Finding the pressure that gives InSb (zinc blende) a set maximum zone-centre phonon frequency without LO shift

This section looks at the maximum zone-centre phonon frequency without LO shift of InSb (zinc blende). We look for the pressure where it equals 182.8 cm⁻¹, within 0.7 cm⁻¹. All runs use PBEsol in VASP 6.6.1. Only the following settings are possible for the runs: 0, 1, 2 and 3 GPa.

The first result, at 0 GPa, is 172.8 cm⁻¹. The search started at one end of the range, and the result was too low. That leaves only the settings on one side. I chose 1 GPa for the next run. The result was 178.0 cm⁻¹.

The last two runs give a linear estimate of about 1.9 GPa. The nearest available setting is 2 GPa. It gives 182.9 cm⁻¹. So the target of 182.8 cm⁻¹ is met within the tolerance. It took three runs.